The aim of this search is to find the strain along [111] under uniaxial stress at which the band gap of AlB3P4 (P-43m) reaches 0.79 eV, within 0.02 eV. Each setting is checked by a calculation with PW91 in PySCF 2.15.1. Before these calculations, the crystal structures had been relaxed with a different method, LDA. Calculations are limited to a fixed set of settings, namely 0, +1.5, +3 and +4.5 %.

Starting at +1.5 %, the workflow obtains 0.92 eV. Because the result is too high and one run cannot tell which way to go, 0 % is tried as a second setting, giving 1.00 eV. Drawing a straight line through the two most recent results puts the target near +3.9 %, so the next run uses the closest available setting, +4.5 %, and obtains 0.67 eV. A straight line through the last two runs reaches the target at about +2.9 %. The nearest available setting is +3 %, which gives 0.79 eV. After four runs, the setting +3 % gives 0.79 eV, close enough to 0.79 eV to end the search.